Selecting from crystals with the rock-salt structure by longitudinal speed of sound

Using PET-OMat-S in UPET 0.3.1, we calculate the longitudinal speed of sound of 11 crystals with the rock-salt structure one at a time until we find one that reaches 7.034 km/s within 0.200 km/s. Earlier calculations provide the mean nearest-neighbour distance for each of the candidates, and we collect these values in the table that follows.

| candidate | mean nearest-neighbour distance (Å) |
|---|---|
| MnTe | 2.881 |
| NaBr | 3.018 |
| ScP | 2.660 |
| CuO | 2.122 |
| ScBi | 3.020 |
| HfC | 2.322 |
| TiC | 2.169 |
| LiH | 1.998 |
| ZrC | 2.355 |
| CoH | 1.849 |
| InAs | 2.875 |

Since earlier results for crystals with the rock-salt structure mostly pair a larger mean nearest-neighbour distance with a lower longitudinal speed of sound, we can use the mean nearest-neighbour distance to steer the search among these candidates.

The search opens with ZrC, whose calculated longitudinal speed of sound is 8.049 km/s. As the last result is too high, we pick ScP, whose mean nearest-neighbour distance of 2.660 Å is larger, and find 7.133 km/s. This crystal thus meets the target of 7.034 km/s within the tolerance, and the search is complete after two runs.